This brief records a search for the pressure that brings the volume per atom of ZrH (P4_2/mmc) to 12.2 Å³, to within 0.1 Å³, using r2SCAN as implemented in VASP. Calculations are available only at the following settings: 0, 3, 6 and 12 GPa.

A first calculation is made at 0 GPa, with the result 13.1 Å³. At this stage the result is too high. It is known that pressure lowers the volume per atom. The search therefore moves to 3 GPa, where the value is 12.8 Å³. The change was in the right direction but insufficient. Continuing to 6 GPa yields 12.5 Å³. Because the previous step fell short, the search proceeds further, to 12 GPa. The value obtained is 12.0 Å³. The results for the adjacent settings 6 GPa and 12 GPa enclose the target of 12.2 Å³, yet both lie outside the tolerance. The search thus ends without a match. The better of the two is 12 GPa, at 12.0 Å³. Linear interpolation between the results indicates a crossing at about 9.6 GPa.